# Finding a crystal with a set volume per atom among crystals that contain mercury

This brief looks among 9 crystals that contain mercury for one with a volume per atom of 27.893 Å³, with a tolerance of 0.300 Å³. Runs use rev-vdW-DF2 in VASP, one candidate at a time.

The table shows the mean atomic mass, which is known for all candidates.

```
candidate         mean atomic mass (u)
Hg4Se3S (P-1)                      134
HgPbS2 (Amm2)                      118
Hg2SeS (P2_1/m)                    128
HgSnTeSe (R3m)                     131
Hg4SnTe4Se (R3m)                   151
HgSbI2N (Amm2)                     118
ZnHgSeS (R3m)                       94
In2Hg3S6 (P3m1)                     93
Hg2ICl (I4mm)                      141
```

Among crystals that contain mercury, a higher mean atomic mass has mostly gone with a larger volume per atom in earlier results. This guides which candidate I try next.

The search begins with Hg2SeS, with a volume per atom of 26.055 Å³. Since the value falls short, I move to a higher mean atomic mass and choose Hg2ICl (141 u). The result is 31.964 Å³. A linear estimate places the target at about 132 u in mean atomic mass. Among the remaining crystals, HgSnTeSe (131 u) is nearest. Its result is 27.594 Å³. This crystal fits the requirement. Search complete.